Matching a required maximum atomic spin moment within crystals of space group Cmmm that contain nickel

The task is to find which of 13 crystals of space group Cmmm that contain nickel has a maximum atomic spin moment of 2.752 μB, within 0.060 μB. We calculate the maximum atomic spin moment one candidate at a time with PBEsol in GPAW 26.7.0.

The following table gives the density of states near the Fermi level of the candidates, taken from earlier calculations.

| candidate | DOS within 0.2 eV of the Fermi level (states/eV per atom) |
|---|---|
| Co2NiCu | 1.18 |
| CoNi2Pt | 1.37 |
| Fe4Co5Ni | 0.98 |
| Fe7Ni | 1.00 |
| Co2NiRh | 1.24 |
| Ni3Cu | 1.33 |
| Fe5Co4Ni | 0.96 |
| Co2NiPt | 1.09 |
| Co2NiRu | 1.40 |
| CrNi5 | 1.49 |
| Fe5Co3Ni2 | 1.13 |
| Mn4Zn5Ni | 0.59 |
| Fe2Ni5Pt | 0.77 |

Within crystals of space group Cmmm that contain nickel, a higher density of states near the Fermi level mostly means a smaller maximum atomic spin moment, as earlier results show. This trend steers the selection.

We start with Fe7Ni, which gives 2.334 μB. That is too low, so the next candidate has a lower density of states near the Fermi level: Fe2Ni5Pt, at 0.77 states/eV per atom. It gives 2.875 μB. The result exceeds the target. We move to a higher density of states near the Fermi level and take Fe5Co4Ni (0.96 states/eV per atom), which yields 2.711 μB. Fe5Co4Ni returns 2.711 μB and meets the target, which closes the search after three runs.